Using the unnamed code and PBEsol, a series of runs was performed on LiNbO3 (R-3) to locate the biaxial strain in the (0001) plane at which its mean nearest-neighbour distance equals 1.915 Å within 0.002 Å. The setting may take the values -2.4, -1.2, 0, +1.2 and +2.4 % and no others.

At 0 %, the initial calculation yields 1.936 Å. So far the value is too high. It is known that stretching a crystal usually moves its atoms apart. The search therefore continues with -2.4 %, and the result is 1.914 Å. This agrees with the target of 1.915 Å within the tolerance, and the search ends after two runs.